Which of the 9 crystals that contain oxygen has an effective electron mass within 0.05 mₑ of 0.37 mₑ? I calculated the candidates in turn with vdW-DF2, using SIESTA 5.4.2. For each candidate, the band gap from earlier calculations is as follows.

```
candidate            band gap (eV)
K2O (antifluorite)            1.64
MgZrO3 (Cm)                   2.85
WMoO6 (Amm2)                  1.27
Ba3Zr2SnO9 (P4/mmm)           1.47
CaZrO3 (Cm)                   2.98
BaSrZrHfO6 (Pmmm)             3.28
BaSrHfTiO6 (Pmm2)             2.34
Si2GeO6 (C2)                  3.95
ScTaSi2O8 (I-4m2)             3.27
```

The choice of the next candidate is guided by earlier results for crystals that contain oxygen, in which a larger band gap mostly coincided with a larger effective electron mass.

1. For the first candidate, Si2GeO6, the effective electron mass comes out as 0.56 mₑ.
2. Since the result is above the target, I chose a crystal with a smaller band gap, namely BaSrZrHfO6 (3.28 eV), which gave 0.54 mₑ.
3. That is too high, so the next candidate should have a smaller band gap: CaZrO3, at 2.98 eV. It gave 1.23 mₑ.
4. For CaZrO3, the outcome departed from the target instead of approaching it, indicating that the band gap is only a rough guide. Since the result is above the target, I chose a crystal with a smaller band gap, namely K2O (1.64 eV), which gave 0.39 mₑ.

With this result, the crystal sought has been found, after four runs.